**Adjustment of strain along [0001] under uniaxial stress to reach a set volume per atom for YScAlN3 (P3m1)**

Calculations with PET-OMat-S in UPET were used to find at which strain along [0001] under uniaxial stress the volume per atom of YScAlN3 (P3m1) came to 11.608 Å³, within 0.010 Å³. Calculations could be carried out only at -2, -1, 0, +1 and +2 %.

Starting at 0 %, the calculation returned 11.531 Å³. The value so far was too low. Since stretching a crystal usually gives it more volume, the next run used +1 %, which gave 11.607 Å³. The target of 11.608 Å³ was thereby met within the tolerance, and the search ended after two runs.